For 8 crystals that contain gallium, the question is which one has a refractive index of 2.8 within 0.1. Runs use r2SCAN+D3(BJ) with the unnamed plane-wave code, one crystal at a time. Structures used here come from an earlier relaxation with r2SCAN.

Earlier calculations provide the minimum direct gap for all candidates, as shown here.

| candidate | structure | minimum direct gap (eV) |
|---|---|---|
| GaCuSiSe4 | I-4 | 1.9 |
| GaAuSiSe4 | I-4 | 1.6 |
| Al2GaInO6 | Cm | 3.2 |
| LiGaSiSe4 | I-4 | 3.2 |
| GaAgSiSe4 | I-4 | 2.3 |
| Al3GaO6 | R-3 | 5.8 |
| TaNbGa2O8 | P2 | 3.9 |
| NbGa2SbO8 | Cm | 3.4 |

Among crystals that contain gallium, a larger minimum direct gap has mostly gone with a lower refractive index in earlier results. The choice of the next candidate relies on this, within crystals that contain gallium only.

The search begins with Al3GaO6, whose refractive index comes out at 1.8. Below target, so a smaller minimum direct gap is needed. GaCuSiSe4, at 1.9 eV, gives 2.7. With this result the crystal meets the target of 2.8, after two runs in all.